# Selecting among crystals of space group P-3m1 that contain antimony a crystal with a chosen maximum atomic spin moment

Here we search 8 crystals of space group P-3m1 that contain antimony for one with a maximum atomic spin moment of 6.8 μB, accepting a deviation of 0.1 μB. The calculations, made one candidate at a time, use PBE in VASP. The table below lists the density of states at the Fermi level of each candidate, as known from earlier calculations.

```
candidate  DOS at the Fermi level (states/eV per atom)
VWSb2                                             0.85
YMn2Sb2                                           1.56
ScMn2Sb2                                          0.68
MnWSb2                                            1.37
WMoSb2                                            0.46
GdMn2Sb2                                          1.73
CrWSb2                                            0.71
LuMn2Sb2                                          1.48
```

For crystals of space group P-3m1 that contain antimony, earlier results suggest a simple rule: where the density of states at the Fermi level is higher, the maximum atomic spin moment is mostly larger as well. We let this rule guide the search.

The first candidate is WMoSb2, with a calculated maximum atomic spin moment of 0.3 μB. Since the value is too low, the next candidate should have a higher density of states at the Fermi level. We take GdMn2Sb2 (1.73 states/eV per atom) and find 6.8 μB. This is the crystal we were looking for, and the search ends here after two runs.